The mean nearest-neighbour distance of AlN (wurtzite) as the strain along [11-20] under uniaxial stress is varied

Using PBEsol in Quantum ESPRESSO 7.5, we searched for the strain along [11-20] under uniaxial stress at which AlN (wurtzite) has a mean nearest-neighbour distance of 1.8831 Å, within 0.0005 Å. Only -1.5, -0.75, 0, +0.75 and +1.5 % are available as settings for the runs.

At +0.75 %, the result is 1.8921 Å. The current result is too high. Because stretching a crystal usually moves its atoms apart, the search moved to -0.75 %, which gave 1.8871 Å. From a straight line through the last two results, the target lies at about -1.95 %. At -1.5 %, the closest setting, the value is 1.8833 Å. The target was 1.8831 Å, and this result is within the tolerance. The search ended after three runs.